The question was which of 11 films with (110) faces had an ionisation energy of 4.90 eV, within 0.20 eV. The ionisation energy was calculated with PBE0@PBE in GPAW, one candidate at a time. The crystal structures had been relaxed beforehand with r2SCAN.

The band gap of each candidate was known from earlier calculations and is listed in the following table.

| candidate | crystal structure | film | band gap (eV) |
|---|---|---|---|
| SrSe(110) | rock salt | 6.6 Å | 2.7 |
| SiO2(110) | I-42d | 7.1 Å | 6.4 |
| AgGaS2(110) | I-42d | 8.0 Å | 3.6 |
| HfSnO4(110) | I4_1md | 4.8 Å | 4.8 |
| ZrGeTe4(110) | Cmc2_1 | 3.9 Å | 2.8 |
| KCl(110) | CsCl type | 13.2 Å | 6.3 |
| Cs2PtF6(110) | Fm-3m | 9.5 Å | 5.4 |
| Cs3AlF6(110) | Fm-3m | 13.0 Å | 7.7 |
| LaSO(110) | Cmce | 5.4 Å | 4.1 |
| AlN(110) | zinc blende | 12.4 Å | 4.7 |
| SiC(110) | zinc blende | 9.2 Å, H-capped | 3.6 |

In choosing among the candidates, use was made of earlier results for films with (110) faces: those with a larger band gap had mostly shown a higher ionisation energy.

The first crystal calculated was HfSnO4(110). Its ionisation energy came out at 9.40 eV. Since the result was too high, the search moved to SrSe(110), a crystal with a smaller band gap of 2.7 eV. Its value was 4.76 eV. This result met the target of 4.90 eV within the tolerance, so the crystal sought had been identified after two runs.